The task is to find, among 13 crystals of 5 elements, one with a Debye temperature of 224.40 K ± 10.00 K. The candidates are calculated one after another with PET-OMat-S in UPET.

The volume per atom of each candidate is known from earlier calculations and is listed below.

| candidate | volume per atom (Å³) |
|---|---|
| NbVW2Si4Ge4 (Pmma) | 14.7 |
| Al8CoNiPt2Ru4 (I4/mmm) | 13.4 |
| Mg2Zn2Cd4Te5Se3 (Pm) | 31.5 |
| Hf2Ta2NbCN4 (Cm) | 11.4 |
| In12Bi2SbAs3P6 (P1) | 30.1 |
| AlGa3SbAsP2 (Pm) | 23.6 |
| Ag2HgGeTe3Se (Ama2) | 31.8 |
| ZnCd2Hg3Te3S3 (Cm) | 30.4 |
| Li2CuWMoO8 (P1) | 11.2 |
| ScAl2Ga2InN6 (Cm) | 12.5 |
| AlGaIn2Se3S3 (P1) | 22.4 |
| Al5CoNiPt2Ru (Amm2) | 13.3 |
| CoNiIrRuSi8 (P2/m) | 14.3 |

For crystals of 5 elements, earlier results suggest that a larger volume per atom usually comes with a lower Debye temperature, so the choice follows that trend.

We start with AlGaIn2Se3S3, which gives 239.14 K. A candidate with a larger volume per atom should bring the value down. The next one is AlGa3SbAsP2, whose volume per atom is 23.6 Å³, and it gives 341.31 K. The rule of thumb fails for AlGa3SbAsP2, whose result moved away from the target. The volume per atom is a guide, not a complete description, and further candidates are needed. A candidate with a larger volume per atom should bring the value down. The next one is ZnCd2Hg3Te3S3, whose volume per atom is 30.4 Å³, and it gives 166.43 K. A linear estimate places the target near a volume per atom of 28.1 Å³. The next candidate is In12Bi2SbAs3P6 (30.1 Å³), the closest of those remaining, with a result of 221.08 K. Its result lies within the tolerance, so this is the crystal that was looked for.